**Search over biaxial strain in the (001) plane for a target strain normal to the plane in CuAg2Sn (P2_1/m)**

The aim here is to find the biaxial strain in the (001) plane at which CuAg2Sn (P2_1/m) has a strain normal to the plane of 2.17 %, within 0.40 %. The strain normal to the plane was calculated with PET-OMat-S in UPET. Runs could be performed only at -2.4, -1.2, +1.2 and +2.4 %.

A first run at +2.4 % gives -3.84 %.

At this point the value is too low. It is known that a crystal that is stretched in a plane usually gets thinner across it. Following this, we chose -1.2 %, which gives 2.19 %. The result falls within the tolerance, which completes the search after two runs.